At which biaxial strain in the (001) plane does the minimum direct gap of SnSiO4 (Cmmm) reach 1.973 eV, within 0.020 eV? Calculations with PBE in the unnamed plane-wave code answer this. The available settings are -3, -2, -1 and 0 %, and no other values can be run.

Starting at 0 %, we obtain 1.831 eV.
Next comes -2 %, which gives 2.149 eV. It is chosen because the first run, made at the extreme setting, gave a value that was too low, so only settings on the opposite side are left to try.
A straight line through the last two runs reaches the target at about -0.9 %. The nearest available setting is -1 %, which gives 1.986 eV.
That result is close enough to 1.973 eV, and the search stops after three runs.